For Ti3NiSi4 (Pm) we ask which strain along [001] under uniaxial stress gives a transverse strain of 0.301 % within 0.050 %. The answer comes from a series of LDA calculations carried out in CP2K 2026.2. The available settings are -1.5, -0.75, +0.75 and +1.5 %, and no others can be used for a run.

The starting run at +1.5 % comes out at -0.490 %.
So far the result is too low. We know that a crystal that is stretched in one direction usually shrinks across it, and this tells us which side to move to. The next setting is -0.75 %, and it gives 0.286 %.
This is close enough to 0.301 %, so the search is complete after two runs.